## On the pressure required for a given density of Ga3In2As4P (R3m)

The question considered here is which pressure gives Ga3In2As4P (R3m) a density of 5.24 g/cm³, to within 0.02 g/cm³. It is answered with PBEsol calculations carried out in VASP. The set of settings at which calculations were possible is limited to 0, 2, 4 and 6 GPa.

The first calculation, at 6 GPa, gives 5.68 g/cm³. The value obtained so far is too high. Since pressure raises the density, the next run uses 2 GPa, which gives 5.41 g/cm³. The last two results, joined by a straight line, indicate a setting of about -0.5 GPa. The next run uses the closest available value, 0 GPa, and gives 5.25 g/cm³. The result is therefore within the tolerance, and the search concludes.